At which biaxial strain in the (11-20) plane does the in-plane stress of Ta2Al3C4 (P6_3/mmc) come to -4.02 GPa, within 0.80 GPa? Calculations with MACE-MPA-0 in MACE are used to answer this. Only the settings -2, -1, +1 and +2 % were available for the runs.

A first run is made at +1 % and gives 3.92 GPa. So far the result is too high, and because more stretching needs more tensile stress, the search moves to -2 %. There the calculation gives -8.47 GPa. Drawing a straight line through the last two results puts the target at about -0.9 %. Of the available settings, -1 % is nearest, and it gives -4.15 GPa. Here the target of -4.02 GPa is met within the tolerance, after three runs in total.